### Which of the crystals that contain sulfur has the minimum direct gap I need

Among 9 crystals that contain sulfur, I wanted one with a minimum direct gap of 3.325 eV, to within 0.050 eV. The minimum direct gap was calculated with PBE0 in the unnamed code for one candidate at a time. I used structures that had already been relaxed with PBE+D3(BJ). This table gives the mean atomic mass of each candidate, known before the search.

```
candidate	structure	mean atomic mass (u)
GaS	P-6m2	50.9
WMoS4	P-3m1	68.0
In2SeS	P-3m1	85.2
SnSeS	P2/m	76.6
W2SeS3	Cm	90.5
Cu2WS4	P-42m	62.7
Mo4TeSe4S3	Cm	77.0
GaInSeS	R3m	73.9
WS2	R3m	82.7
```

In earlier results for crystals that contain sulfur, the minimum direct gap is mostly smaller when the mean atomic mass is higher. This trend guides the choice.

First candidate: In2SeS, with 2.003 eV. Too low. I moved to GaS, whose mean atomic mass is lower at 50.9 u, and got 3.293 eV. That is close enough to 3.325 eV, so the search ends with this crystal.